The aim is a band gap of 0.68 eV for AlIn2SbP2 (Imm2), within 0.02 eV, and the setting to vary is the biaxial strain in the (100) plane. Each run is an HSE06@PBE calculation in GPAW. The geometries used here come from an earlier relaxation with PBEsol, which is a different method. Keep in mind that the only settings I am able to compute are -0.75, 0, +0.75 and +1.5 %.

At 0 % I obtain 0.96 eV. So far the result is too high, but one point alone does not show the direction. At +0.75 % I obtain 0.83 eV. A straight line through the last two runs reaches the target at about +1.62 %. The nearest setting available is +1.5 %, which gives 0.68 eV. That is within the tolerance, so I stop here.

All the runs I went through are set out below in the order in which they were done.

| strain (%) | band gap (eV) |
|---|---|
| 0 | 0.96 |
| 0.75 | 0.83 |
| 1.5 | 0.68 |